**Matching a prescribed transverse speed of sound within a set of crystals that contain manganese**

Among 10 crystals that contain manganese, the aim is to find one with a transverse speed of sound of 1.8 km/s, within 0.1 km/s, calculating one candidate at a time with PET-OMat-S in UPET.

Values of the volume per atom, known from earlier calculations, are collected below for all candidates.

```
candidate	volume per atom (Å³)
Mn2TeS (P3m1)	26.64
MnCdAsCl (R3m)	27.74
Mn3Cd2Ni3C2 (P4mm)	11.94
MnZnS2 (P-3m1)	17.17
La2MnCoO6 (Fm-3m)	11.92
MnFeSe2 (P-3m1)	16.19
MnCoNi5Pt (Immm)	11.77
Mn2PdPt (Pmmm)	15.10
MnFe2CoNi6Pd6 (I4mm)	12.89
MnNi4Pt2Ru (Pmm2)	12.83
```

Within crystals that contain manganese, earlier results show that the transverse speed of sound is mostly lower where the volume per atom is larger. This tendency guides the selection.

Starting with MnFe2CoNi6Pd6, the calculation gives 2.7 km/s.

To bring the value down, the next candidate is Mn2TeS, whose volume per atom is larger at 26.64 Å³. The result is 1.5 km/s.

Since the value is too low, a crystal with a smaller volume per atom is chosen next. This is MnFeSe2, with 16.19 Å³, and it gives 2.5 km/s.

Next comes MnZnS2, chosen for its larger volume per atom of 17.17 Å³ because the last result was too high, and it yields 1.8 km/s.

This crystal is therefore the one that was sought.